At which strain along a shortest lattice vector under uniaxial stress does the band gap of Ga2TeSe (single layer) come to 1.045 eV, within 0.009 eV? Calculations with PBEsol in Quantum ESPRESSO 7.5 answer this. The geometries rest on a prior relaxation with PBE, a different method from the one used for the values. Only the settings 0, +1.5, +3 and +4.5 % are available for this search.

A first run at 0 % returns 1.168 eV. The first result, from a setting at the end of the range, lies above the target. The remaining settings all lie on one side, and the search picks +1.5 % from them. This run returns 1.103 eV. A straight line through the two latest results meets the target near +2.8 %. The closest available setting is +3 %, which gives 1.044 eV. This lies within the tolerance, so the search stops here.

All runs appear below in the sequence in which they were carried out.

| strain (%) | band gap (eV) |
|---|---|
| 0 | 1.168 |
| 1.5 | 1.103 |
| 3 | 1.044 |